The aim is to find the biaxial strain in the (10-10) plane at which the density of Ag5Sn (R32) reaches 10.031 g/cm³, within 0.020 g/cm³. This is determined by calculations with r2SCAN+D3(BJ)-ATM in the unnamed code. Of all conceivable settings, runs are possible only at 0, +1.2, +2.4 and +3.6 %.

An initial calculation at 0 % resulted in 10.137 g/cm³. As the result is too high and stretching a crystal usually lowers its density, the search was moved accordingly. With +2.4 %, 9.903 g/cm³ was obtained.

A linear estimate from the last two results places the target near +1.1 %. The closest available setting is +1.2 %, which gave 10.027 g/cm³. The target is thus reached at +1.2 %, with 10.027 g/cm³, after three runs.

For reference, the runs described above are tabulated below in order of execution.

```
strain (%)  density (g/cm³)
0                    10.137
2.4                   9.903
1.2                  10.027
```